Target: a transverse speed of sound of 2.39 km/s, within 0.05 km/s. Candidates: 13 crystals that contain sulfur. Method: PET-MAD-S 1.6 in UPET, one candidate at a time. Candidates and their known mean atomic mass:

| candidate | mean atomic mass (u) |
|---|---|
| OsS2 (Pa-3) | 84.78 |
| Ge3TeSeS (Cm) | 76.09 |
| Pb3SeS2 (C2/m) | 127.45 |
| Ta2S5 (I4/mmm) | 74.60 |
| MgZn4SeS4 (R3m) | 49.30 |
| Zn6Se5S (Cm) | 68.27 |
| Cd2HgTe2S (P3m1) | 118.78 |
| Cd2HgSeS2 (I-4m2) | 94.75 |
| Zn4HgS5 (I-4m2) | 62.24 |
| Al4Cu4Se7S (Imm2) | 59.19 |
| CdSn2Pb3S6 (Pm) | 96.98 |
| Mg3Se2S (Cmc2_1) | 43.82 |
| Hg10TeSe8S (Cm) | 139.87 |

In earlier results for crystals that contain sulfur, the mean atomic mass and the transverse speed of sound mostly move in opposite directions. A higher mean atomic mass points to a lower transverse speed of sound. This guides the search.

The first candidate is Cd2HgTe2S. Its transverse speed of sound comes out as 1.48 km/s.

This is too low. So a crystal with a lower mean atomic mass is next: Ge3TeSeS, with 76.09 u. It gives 1.92 km/s.

Too low. We pick a candidate with a lower mean atomic mass, Al4Cu4Se7S (59.19 u). The result is 2.51 km/s.

The last two results give a linear estimate: a mean atomic mass of about 62.63 u. Of the candidates left, Zn4HgS5 is closest, at 62.24 u. It gives 2.37 km/s.

This is the one that was looked for. The search stops after four runs.